Finding the biaxial strain in the (0001) plane at which Ba2TeS (R-3m) reaches a chosen strain normal to the plane

The aim here is to find the biaxial strain in the (0001) plane at which the strain normal to the plane of Ba2TeS (R-3m) reaches 1.33 %, within 0.10 %. This is done with calculations using r2SCAN in VASP. It should be kept in mind that runs are possible only at -1.5, -0.75, +0.75 and +1.5 %.

The value at -0.75 %, the first setting tried, is 0.70 %.

The current result is too low. From physics it is known that a crystal that is stretched in a plane usually gets thinner across it. Following this, the next run used -1.5 % and gave 1.39 %. The target of 1.33 % is reached at -1.5 %, where the value is 1.39 %. This needed two runs.